## Target density of IrMoO5 (Amm2) and the corresponding biaxial strain in the (001) plane

At what biaxial strain in the (001) plane does IrMoO5 (Amm2) have a density of 6.76 g/cm³, within 0.02 g/cm³? This is determined by calculation, using PBEsol in VASP. Only the settings -1.6, -0.8, 0, +0.8 and +1.6 % are available for calculation.

A first calculation at -1.6 % yields 6.92 g/cm³. Because stretching a crystal usually lowers its density, a value that is too high points towards 0 %. That setting is run next and yields 6.75 g/cm³. The result is within tolerance of the target of 6.76 g/cm³, and the search closes here. For exactly 6.76 g/cm³, interpolation between the runs gives a setting of about -0.094 %.